## Finding the thickness of a film with (100) faces at which GeO2 (P4_2/mnm) reaches a target band gap

We want the thickness of a film with (100) faces at which GeO2 (P4_2/mnm) has a band gap of 2.6 eV. A tolerance of 0.1 eV is allowed. The runs use PBEsol in Quantum ESPRESSO 7.5. The available settings are 4.4, 6.6, 8.8 and 11.1 Å. No other values can be run.

Starting at 11.1 Å gives 2.0 eV. As the first run was made at an end of the range and fell short, there is just one direction left to explore. Trying 8.8 Å gives 2.2 eV. Right direction, too short a step. Next run: 6.6 Å. Result: 2.3 eV. The direction is right, so we keep going. At 4.4 Å, the result is 2.6 eV. The tolerance is met, and no further run is needed.